# Going through crystals that contain indium for one with the wanted density of states near the Fermi level

Looking for a density of states near the Fermi level of 0.35 states/eV per atom within 0.02 states/eV per atom among 12 crystals that contain indium, calculating one candidate at a time with PBE in the unnamed code.

From earlier calculations we already know the mean nearest-neighbour distance for every candidate. Here they are:

| candidate | structure | mean nearest-neighbour distance (Å) |
|---|---|---|
| GaIn2Sb2N | P3m1 | 2.4480 |
| LaInPt | P-62m | 2.9747 |
| In3Ni2 | P-3m1 | 2.6597 |
| GaInSbN3 | I4mm | 2.1584 |
| InBi | CsCl type | 3.3797 |
| AlInSbN | P3m1 | 2.1754 |
| YGaIn2Sb4 | Pmm2 | 3.0076 |
| InSn | CsCl type | 3.3074 |
| GaIn5Pt3 | I-4m2 | 2.7561 |
| In3BAs2P2 | R3m | 2.3847 |
| In3Ag5 | P-3m1 | 2.9707 |
| In2BSbP2 | I4mm | 2.3710 |

Among crystals that contain indium, a larger mean nearest-neighbour distance mostly goes with a higher density of states near the Fermi level in earlier results. We use that to guide the choice.

The first run is InBi, giving 0.62 states/eV per atom.

Since the value exceeds the target, the next candidate is GaIn5Pt3, whose mean nearest-neighbour distance is smaller at 2.7561 Å. Its result is 0.42 states/eV per atom.

Drawing a straight line through the two latest points suggests a mean nearest-neighbour distance near 2.5378 Å. So next is GaIn2Sb2N (2.4480 Å): 0.21 states/eV per atom.

The linear estimate points to a mean nearest-neighbour distance of about 2.6534 Å. Closest among the rest is In3Ni2, with 2.6597 Å. Result: 0.35 states/eV per atom.

So this crystal is the one the search was after. Done after four runs.